## Data for cadmium-doped crystals: locating a given change in volume per atom

Calculations with PET-OMAD-S in UPET are used to find, among 12 cadmium-doped crystals, one whose change in volume per atom is 3.967 % within 0.080 %. Candidates are taken one at a time.

For each candidate, the distance to the site's neighbours is already known from previous calculations and is tabulated below.

| candidate | crystal structure | defect | mean distance to neighbours (Å) |
|---|---|---|---|
| In3Ag3Hg2Te8 | P-4 | Cd-doped, cell of 32 atoms | 2.807 |
| In2SbP | R3m | Cd-doped, cell of 28 atoms | 2.677 |
| AlCuTe2 | I-42d | Cd-doped, cell of 32 atoms | 2.765 |
| In3Pd2 | P-3m1 | Cd-doped, cell of 30 atoms | 2.775 |
| LiBC | P6_3/mmc | Cd-doped, cell of 54 atoms | 2.082 |
| Ti2ZnPd | P4/mmm | Cd-doped, −1% biaxial strain in the (001) plane, cell of 32 atoms | 2.896 |
| TiTaAl4 | Amm2 | Cd-doped, cell of 36 atoms | 2.836 |
| Al4Ag3 | I4/mmm | Cd-doped, cell of 35 atoms | 2.877 |
| Al3Rh2Ir | Cmmm | Cd-doped, cell of 24 atoms | 2.669 |
| Al3Pd2 | P-3m1 | Cd-doped, cell of 30 atoms | 2.667 |
| TiAl5Ru6 | Cmmm | Cd-doped, cell of 36 atoms | 2.663 |
| AlGa2PN2 | P3m1 | Cd-doped, cell of 36 atoms | 2.286 |

In earlier results for cadmium-doped crystals, a smaller change in volume per atom was mostly found where the distance to the site's neighbours was larger. This relation, limited to cadmium-doped crystals, is used to select candidates.

The first candidate is Cd-doped Ti2ZnPd, with a change in volume per atom of 0.990 %. This is too low, so the next candidate has a smaller distance to the site's neighbours: Cd-doped AlGa2PN2, with 2.286 Å. It gives 1.925 %. The value is too low. A crystal with a smaller distance to the site's neighbours is taken next, Cd-doped LiBC (2.082 Å), and gives 4.004 %. This is the crystal sought, as its value is close enough to 3.967 %.